The lattice parameter c of Ti2SiSnO8 (Pmmm) should come to 6.5547 Å, within 0.0080 Å. The pressure that achieves this is sought with SevenNet-0 in SevenNet 0.13.0. At 0, 4, 8 and 16 GPa a run is possible, and at no other setting.

The first run, at 8 GPa, gives 6.5126 Å.

Current value: too low. It is known that pressure usually shortens the lattice parameters. Accordingly, 4 GPa comes next and gives 6.5555 Å.

Here the search ends, since the result is within the tolerance.

By interpolation between runs, about 4.07 GPa would give exactly 6.5547 Å.